Tuning the strain normal to the plane of SiGe9 (I-4m2) by biaxial strain in the (001) plane

The strain normal to the plane of SiGe9 (I-4m2) should come to -1.38 %, within 0.20 %. The biaxial strain in the (001) plane that achieves this is sought with PET-OMat-S in UPET. Runs are possible only at -2.4, -1.2, +1.2 and +2.4 %.

The first run, at -1.2 %, gives 0.85 %. The value so far is too high. Since a crystal that is stretched in a plane usually gets thinner across it, the next setting is +1.2 %. It gives -0.89 %. A straight line through the last two runs reaches the target near +1.9 %. The nearest available setting is +2.4 %, which gives -1.83 %. Between +1.2 % and +2.4 %, two neighbouring settings, the result passes -1.38 %. Neither is close enough. +2.4 % is nearest, with -1.83 %. By a straight line, the target would be reached at about +1.8 %.